**A prescribed change in volume per atom for Li2TaNbO6 (R3) and the pressure required to reach it**

The pressure at which the change in volume per atom of Li2TaNbO6 (R3) attains −6.05 %, to within 0.20 %, is to be determined. For this purpose, calculations are carried out with PBE using SIESTA 5.4.2. The settings open to calculation are restricted to 2, 4, 6 and 8 GPa.

The search is begun at 4 GPa, where −3.26 % is obtained. This value is too high. Since a single run does not show in which direction to proceed, a second run is made at 8 GPa. It gives −5.97 %. With this result the target of −6.05 % is reached within the tolerance, and the search is ended.